## Search over strain along [001] under uniaxial stress for the target uniaxial stress of Ca2Ni6P5 (I4/mmm)

The aim here is to find the strain along [001] under uniaxial stress at which Ca2Ni6P5 (I4/mmm) has a uniaxial stress of −2.7 GPa, to within 0.6 GPa. The runs were done with PBEsol in VASP 6.6.1. Calculations are available only at the following settings: -3, -1.5, +1.5 and +3 %.

The search begins at −3 %, which gives −6.4 GPa. The value so far is too low. Since more stretching needs more tensile stress, the next setting to try is +1.5 %, which gives 2.8 GPa. A straight-line estimate through the last two runs lands at about −1.2 %. Since −1.5 % is the nearest available setting, that was run next, giving −3.1 GPa. That is close enough to the target of −2.7 GPa, and the search ends.